The aim is to find the shear strain between [1-100] and [11-20] at which the mean nearest-neighbour distance of Al (hcp) reaches 2.837 Å, to within 0.003 Å. This is determined from calculations with PBE in VASP 6.6.1. The settings open to calculation are limited to 0, +1.5, +3 and +4.5 %.

The initial calculation, at 0 %, returns 2.857 Å.

A value above the target from the first run, taken at an end of the range, leaves only one direction open. Next in that direction is +3 %, with a result of 2.819 Å.

A straight line through the last two runs reaches the target at about +1.6 %. The nearest available setting is +1.5 %, which gives 2.838 Å.

This meets the target within the tolerance, so the search is complete after three runs.